Effect of biaxial strain in the (001) plane on the density of SnTe (rock salt)

At which biaxial strain in the (001) plane does the density of SnTe (rock salt) reach 6.85 g/cm³, within 0.02 g/cm³? Calculations with LDA in VASP answer this question. Calculations can only be run at -1, 0, +1 and +2 %.

At +1 %, the first run gives 6.59 g/cm³.

So far the value is too low. Since stretching a crystal usually lowers its density, the next setting lies on the side that corrects this, and -1 % gives 6.85 g/cm³.

This lies within the tolerance, and the search ends here.